Goal: find which of 12 crystals of space group P6_3/mmc has a maximum zone-centre phonon frequency without LO shift of 305.89 cm⁻¹, within 20.00 cm⁻¹. We calculate the maximum zone-centre phonon frequency without LO shift one candidate at a time with SevenNet-0 in SevenNet. The candidates with their known mean atomic mass:

```
candidate  mean atomic mass (u)
Ta3Al3C5                   62.2
LiTaTe2                   110.8
Zr2TiC                     60.6
BaO                        76.7
Zr2TeC                     80.5
Nb2GaC                     66.9
ScInS3                     51.2
Ni2Mo                      71.1
Hf2GaC                    109.7
Nb2AlC                     56.2
BaZrTe3                   122.3
Nb2InC                     78.2
```

Earlier results for crystals of space group P6_3/mmc show that those with a higher mean atomic mass mostly have a lower maximum zone-centre phonon frequency without LO shift, which helps pick the next candidate.

1. We started with Nb2GaC. Its maximum zone-centre phonon frequency without LO shift comes out at 600.51 cm⁻¹.
2. Since the value exceeds the target, the next candidate is Hf2GaC, whose mean atomic mass is higher at 109.7 u. Its result is 522.73 cm⁻¹.
3. The last result is above the target, so the search moves to a higher mean atomic mass. BaZrTe3, with 122.3 u, gives 144.49 cm⁻¹.
4. The linear estimate points to a mean atomic mass of about 116.9 u. Closest among the rest is LiTaTe2, with 110.8 u. Result: 226.00 cm⁻¹.

Search closed after four runs without a hit. Going by the results so far and the rule we used to steer the search, the crystal we want should have a mean atomic mass between 109.7 u and 110.8 u, but none of the remaining candidates falls in that window. The closest was LiTaTe2, at 226.00 cm⁻¹.